Using HSE06@PBE in GPAW, we calculate the minimum direct gap of 11 crystals that contain tin one by one until we find a minimum direct gap of 0.773 eV within 0.100 eV. Keep in mind that the geometries come from an r2SCAN relaxation carried out beforehand.

The mean atomic mass is already known for every candidate and is listed below.

| candidate | mean atomic mass (u) |
|---|---|
| RbSn2P3O12 (R-3) | 33.8 |
| Si10GeSn (Cm) | 39.3 |
| CaHf2SnO6 (Amm2) | 61.2 |
| SiGeSnO6 (P2) | 35.0 |
| Si2Ge3Sn (Cc) | 65.5 |
| SnPbF4 (C222_1) | 67.0 |
| SiSn (I2_12_12_1) | 73.4 |
| HfSiSn2O8 (Pmmm) | 47.7 |
| Si5SnC6 (C2) | 27.6 |
| Zn2SnTe2Se (Cm) | 97.3 |
| Hf3SnO8 (Cmmm) | 65.2 |

In earlier work on crystals that contain tin, crystals with a higher mean atomic mass mostly had a smaller minimum direct gap. We rely on this trend, within crystals that contain tin, to pick the next candidate. Our first candidate, Si5SnC6, gives 2.352 eV. The value exceeds the target, so HfSiSn2O8, with a higher mean atomic mass of 47.7 u, comes next and gives 3.548 eV. Against the expected trend, HfSiSn2O8 takes us further from the target. The mean atomic mass alone does not decide the outcome, and we go on. Since the value is too high, we move to a higher mean atomic mass and calculate SiSn (73.4 u), which yields 0.740 eV. This crystal matches the target of 0.773 eV, and the search ends after three runs.